Using FLEUR with PBEsol, we calculate the minimum direct gap of 10 crystals that contain nitrogen one by one until one comes to 0.653 eV, within 0.100 eV. For every candidate, the mean atomic mass is known beforehand and given below.

```
candidate          mean atomic mass (u)
YScInN3 (I4mm)                    48.45
Sc3AlInN5 (R3m)                   34.67
YAlN2 (P4/mmm)                    35.98
ScAl2GaN4 (Pm)                    28.08
Li3N (P6/mmm)                      8.71
ScAl2GaN4 (P-42m)                 28.08
Al5GaN6 (P3m1)                    24.06
YScInN3 (Imm2)                    48.45
YScAlN3 (Imm2)                    33.81
Sr3SbN (Pm-3m)                    79.73
```

Earlier results for crystals that contain nitrogen show that those with a higher mean atomic mass mostly have a smaller minimum direct gap. This guides the choice of candidates.

1. The first candidate is Sr3SbN, and its minimum direct gap comes out as 0.181 eV.
2. This is too low, so the next candidate has a lower mean atomic mass: YScInN3 (I4mm), with 48.45 u. It gives 0.583 eV.

This is within the tolerance, so this crystal is the one sought.